Selecting one of the crystals that contain phosphorus by its band gap

This section describes how I searched 10 crystals that contain phosphorus for a band gap of 1.08 eV (within 0.04 eV), computing the band gap for each candidate in turn with SCAN in VASP. The structures used here are those obtained from an earlier relaxation with PBEsol. The following table lists the mean atomic mass of each candidate, which was known before the search.

```
candidate,structure,mean atomic mass (u)
TaP,I4_1md,105.96
InB2PN2,Cm,32.57
Al7As2P3N2,Imm2,32.83
RbTiCuP2,P-4m2,51.77
Al2Ga5As6P,R3m,63.08
Ga2PN,P3m1,46.11
LuCo4P2,P4_2/mnm,67.52
B7As2P3N2,Imm2,24.75
SiP2O7,P6_3/m,20.20
TaNb2P3,Immm,76.61
```

I picked the next candidate using a trend seen in earlier results for crystals that contain phosphorus, where those with a higher mean atomic mass mostly have a smaller band gap.

Starting with TaP, I obtain 0.00 eV. Since the result falls short of the target, the next candidate has a lower mean atomic mass. I took TaNb2P3 (76.61 u) and obtained 0.00 eV. To raise the result, I turned to Al2Ga5As6P, which has a lower mean atomic mass of 63.08 u. Its result is 1.09 eV. The search therefore ends here, with this crystal as the one sought.